# Target density for TaNO (P2_1/c): search over biaxial strain in the (010) plane

Calculations with PET-OMat-S in UPET are used to determine the biaxial strain in the (010) plane at which the density of TaNO (P2_1/c) equals 10.636 g/cm³, within 0.020 g/cm³. Runs can be performed at -0.8, 0, +0.8 and +1.6 %, and at no other setting.

The search starts at 0 %, with a result of 10.742 g/cm³. It is known that stretching a crystal usually lowers its density. As the value was too high, the search moved to +1.6 %, and the result was 10.531 g/cm³. A linear estimate based on the last two runs points to about +0.80 %, and the nearest available setting, +0.8 %, yields 10.636 g/cm³. This lies within the tolerance of the target value, and the search ends here.